Among 14 crystals of space group Pmm2, the one with a Debye temperature of 336 K, within 10 K, is sought. Candidates are calculated one after another with PET-OMat-S, using UPET.

The candidates and their volumes per atom, taken from earlier calculations, are as follows.

| candidate | volume per atom (Å³) |
|---|---|
| Zr2HfVN4 | 11.345 |
| TiGa2InSb4 | 32.192 |
| MgMnTeSe | 29.519 |
| TaNb3As2N2 | 14.408 |
| FeCoPt2 | 13.351 |
| Cu2AgPt | 14.505 |
| GaInAsN | 19.466 |
| Ti2TaNi6Pt3 | 13.231 |
| NiCuAuSn | 15.664 |
| NbPtIrW5 | 16.160 |
| NiIrRu2 | 13.348 |
| In8Sb3As5 | 32.180 |
| Ti2NbAl3Co2 | 14.632 |
| Co4Ni2Cu5Pt | 11.729 |

Among crystals of space group Pmm2, earlier calculations indicate that those with a larger volume per atom generally have a lower Debye temperature, and the selection was made on this basis.

The first candidate is NiCuAuSn, with a calculated Debye temperature of 205 K. Since the result is too low, Zr2HfVN4 is chosen next for its smaller volume per atom of 11.345 Å³. Its calculated value is 551 K. The straight line through the two latest results indicates a volume per atom of about 14.029 Å³. Among those left, TaNb3As2N2, at 14.408 Å³, is nearest. It yields 486 K. Since the result is too high, Ti2NbAl3Co2 is chosen next for its larger volume per atom of 14.632 Å³. Its calculated value is 439 K. The search ended without a result. On the evidence of the computed values and the rule that guided the selection, the sought crystal would have a volume per atom between 14.632 Å³ and 15.664 Å³, but none of the remaining untried candidates falls within that range. The closest value obtained was that of Ti2NbAl3Co2, at 439 K.